# Locating the biaxial strain in the (0001) plane at which Al3In3PN5 (P3m1) attains a given mean nearest-neighbour distance

Using UPET with PET-MAD-S 1.6, we determine the biaxial strain in the (0001) plane at which the mean nearest-neighbour distance of Al3In3PN5 (P3m1) comes to 2.0038 Å, allowing a tolerance of 0.0006 Å. Runs are limited to -0.75, 0, +0.75 and +1.5 %, and no intermediate settings are available.

Starting at 0 %, we obtain 1.9996 Å. Physically, stretching a crystal usually moves its atoms apart. As the value so far is too low, the next run was made with +1.5 %, which yields 2.0082 Å.

A straight line through the last two runs reaches the target at about +0.73 %. The nearest available setting is +0.75 %, which gives 2.0040 Å. The result is within the tolerance of the target value, so no further runs are needed.